At which pressure does MgZn2Ag (Heusler) have a mean nearest-neighbour distance of 2.6991 Å, to within 0.0050 Å? We address this with PET-MAD-S 1.6 calculations in UPET 0.3.1. Calculations could be carried out at 0, 4, 8 and 12 GPa and at no other settings.

Run one is at 8 GPa, with a result of 2.6678 Å. The result so far is too low. It is known that pressure usually brings the atoms closer together. The next run therefore uses 4 GPa. It gives 2.7022 Å. This is close enough to the target value of 2.6991 Å. The search therefore ends. The exact target of 2.6991 Å would lie at roughly 4.36 GPa, by interpolation between the runs.